## Search among crystals of space group Cm that contain oxygen for a crystal with a set minimum direct gap

Among 10 crystals of space group Cm that contain oxygen, a crystal with a minimum direct gap of 0.47 eV, within 0.10 eV, is sought. Candidates are calculated one after the other with PBE in the unnamed plane-wave code. The mean nearest-neighbour distance of each candidate, as known from earlier calculations, is listed in the following table.

| candidate | mean nearest-neighbour distance (Å) |
|---|---|
| Zn5CdO6 | 2.0097 |
| Y2TaPO8 | 1.8834 |
| ZrTi3O8 | 1.8831 |
| AlGaO3 | 1.8415 |
| Ti4SN4O | 1.9211 |
| In2SiGeO7 | 1.7743 |
| MgZn4CdO6 | 2.0082 |
| Y2GeSnO7 | 1.9233 |
| Y2SiGeO7 | 1.7953 |
| Zn4CdGeO6 | 1.9854 |

For crystals of space group Cm that contain oxygen, it is known from earlier results that a larger mean nearest-neighbour distance mostly goes with a smaller minimum direct gap. Candidates are chosen with this in mind.

A first calculation was made for Zn4CdGeO6, giving 1.38 eV. Since the result was too high, Zn5CdO6 was chosen next for its larger mean nearest-neighbour distance of 2.0097 Å. A value of 0.46 eV was obtained. This is the crystal that was looked for, and no further candidates are examined. In total, two runs were required.